A crystal with a set band gap among crystals that contain nitrogen

Goal: find among 11 crystals that contain nitrogen one with a band gap of 0.44 eV within 0.10 eV. Candidates are calculated one after another using PBEsol in GPAW.

Known mean atomic mass of each candidate:

| candidate | mean atomic mass (u) |
|---|---|
| Ga6PN5 (Cm) | 43.28 |
| Hf5GeN8 (Pm) | 76.94 |
| ZnCdC4S4N4 (I-4) | 29.29 |
| KNa2N9 (C2/m) | 17.60 |
| Zr4CN3 (Pm-3m) | 52.37 |
| NbMoN2 (Pnnm) | 54.22 |
| Ti2Cr6CN3 (C2) | 38.48 |
| Al2InB3N6 (Cm) | 23.77 |
| ZrHfNb2N4 (P2/m) | 63.94 |
| Sc3BN4 (Pm) | 25.21 |
| Ga3AlN4 (P3m1) | 36.52 |

Guide for this search: among crystals that contain nitrogen, those with a higher mean atomic mass mostly have a smaller band gap. This comes from earlier results. First: KNa2N9. Result: 4.12 eV. The result is above the target. ZrHfNb2N4 has a higher mean atomic mass (63.94 u) and is tried next. It gives 0.00 eV. The two latest results on a straight line point to a mean atomic mass near 58.99 u. Of the remaining crystals, NbMoN2 is closest, with 54.22 u. It gives 0.00 eV. That is too low. Next comes a crystal with a lower mean atomic mass: Zr4CN3, at 52.37 u. It gives 0.00 eV. The value is too low, so the search moves to a lower mean atomic mass. Ga6PN5 has 43.28 u, and its result is 0.47 eV. This is the crystal the search was for. The search ends.